Finding a target electron affinity among films that contain oxygen

Which of 12 films that contain oxygen has an electron affinity of 4.2 eV, within 0.1 eV? We calculate the electron affinity with PBEsol in Quantum ESPRESSO, one candidate at a time. The geometries are those relaxed beforehand with PBE. The band gap of each candidate is known from earlier calculations and appears below.

| candidate | crystal structure | film | band gap (eV) |
|---|---|---|---|
| Hf2SeO3(100) | – | 10 Å, Se at the surface | 0.9 |
| LiNO2(100) | Imm2 | 9.9 Å | 2.6 |
| TiGeO4(100) | Cmmm | 16.2 Å | 1.2 |
| ZrO2(100) | Pca2_1 | 13.3 Å | 3.6 |
| HfGeO4(001) | I4_1/a | 5.3 Å | 3.2 |
| Al3InO6(100) | – | 12 Å, In at the surface | 3.0 |
| SnSiO4(100) | – | 9 Å, O at the surface | 1.8 |
| TiSiO4(010) | Cmmm | 9.5 Å | 0.6 |
| KAlMo2O8(10-10) | P-3m1 | 4.9 Å | 0.5 |
| Ta2O5(110) | Cmmm | 14.9 Å | 2.3 |
| Si3GeO8(100) | Cmmm | 9.1 Å | 2.9 |
| ScAlO3(001) | Pnma | 9.9 Å | 3.5 |

In films that contain oxygen, a larger band gap usually comes with a smaller electron affinity, according to earlier results. The search relies on this. For ScAlO3(001), the first candidate, the calculation gives 2.9 eV. The result falls short of the target. We move to a smaller band gap and pick Ta2O5(110) (2.3 eV), which gives 4.2 eV. The result matches the target of 4.2 eV within the tolerance. This is the crystal the search looks for.